Which of 14 crystals of space group P-4m2 that contain selenium has a band gap of 0.86 eV, within 0.06 eV? The band gap is calculated with LDA in Quantum ESPRESSO, one candidate at a time. The table below shows each candidate's mean nearest-neighbour distance, as found in earlier calculations.

| candidate | mean nearest-neighbour distance (Å) |
|---|---|
| MgCdSe2 | 2.558 |
| Zn2TeSe | 2.476 |
| ZnCdSe2 | 2.468 |
| HgCdSe2 | 2.612 |
| Li2TaSe2 | 2.515 |
| Zn2SeS | 2.331 |
| Li2NbSe2 | 2.515 |
| Zn3CdSe4 | 2.438 |
| ZrTiSe4 | 2.592 |
| ZnSnSe2 | 2.540 |
| Be2TeSe | 2.277 |
| ZnPbSe2 | 2.555 |
| CdPbSe2 | 2.692 |
| Li2CrSe2 | 2.487 |

In earlier results for crystals of space group P-4m2 that contain selenium, a smaller band gap mostly came with a larger mean nearest-neighbour distance, so the mean nearest-neighbour distance serves as a guide. For the first candidate, Li2TaSe2, the calculated band gap is 0.00 eV. Below target. Next is Zn2SeS, chosen for its smaller mean nearest-neighbour distance (2.331 Å), and it gives 1.57 eV. By a straight line through the two latest points, the target corresponds to a mean nearest-neighbour distance of about 2.414 Å. We pick Zn3CdSe4, at 2.438 Å, and get 0.91 eV. That matches 0.86 eV closely enough, so this crystal is the one.